### Determination of the biaxial strain in the (001) plane yielding a specified density for Sr2RuSnO6 (I4/m)

For Sr2RuSnO6 (I4/m), the biaxial strain in the (001) plane that brings the density to 6.302 g/cm³ within 0.020 g/cm³ was sought through calculations with PBE in VASP. Runs are restricted to the settings -1.5, 0, +1.5 and +3 %.

The search was begun at +1.5 %, where 6.055 g/cm³ was obtained. Because stretching a crystal usually lowers its density, a value that is too low indicates on which side the next setting should lie. Accordingly, 0 % was tried, with a result of 6.177 g/cm³. A straight line through the last two runs reaches the target at about −1.5 %. The nearest available setting, −1.5 %, gave 6.290 g/cm³. The value agrees with the target of 6.302 g/cm³ within the tolerance, and the search was therefore stopped after three runs.